**Screening crystals of four elements for a given minimum direct gap**

Which of 15 crystals of four elements has a minimum direct gap of 0.565 eV, within 0.100 eV? The minimum direct gap is calculated with LDA in GPAW 26.7.0, one candidate at a time. Formation energy for each candidate, from earlier calculations:

| candidate | structure | formation energy (eV/atom) |
|---|---|---|
| AlGa2P2N | I-4m2 | -0.38 |
| MgZn2CdO4 | P3m1 | -1.85 |
| Cs2Pb2Br3Cl3 | Cm | -1.59 |
| Sr2ZnWO6 | P2_1/c | -2.84 |
| GaCu2BSe4 | I-4 | -0.29 |
| Ge2PbTe2Se | P3m1 | -0.22 |
| RbMg4As2P | P4/mmm | -0.67 |
| CuSiSbS | R3m | -0.21 |
| Ba4ZrSnO8 | C2/m | -3.08 |
| Mg8Te2Se3S3 | P3m1 | -1.21 |
| SrHf2SnO6 | Amm2 | -3.23 |
| Ca2ZrSnO6 | Fm-3m | -3.00 |
| RbNaPb2F6 | P4/mmm | -2.47 |
| BaZr2PbO6 | P4/mmm | -3.22 |
| Al3BP2N2 | P-4m2 | -0.89 |

Guide for the search: among crystals of four elements, the formation energy and the minimum direct gap have mostly moved in opposite directions in earlier results, a higher formation energy going with a smaller minimum direct gap.

Started with Ba4ZrSnO8. Its minimum direct gap comes out at 3.580 eV.

Since the last result is too high, tried AlGa2P2N (a higher formation energy, -0.38 eV/atom) and got 0.630 eV.

Match found: this is the crystal that was looked for. Search closed.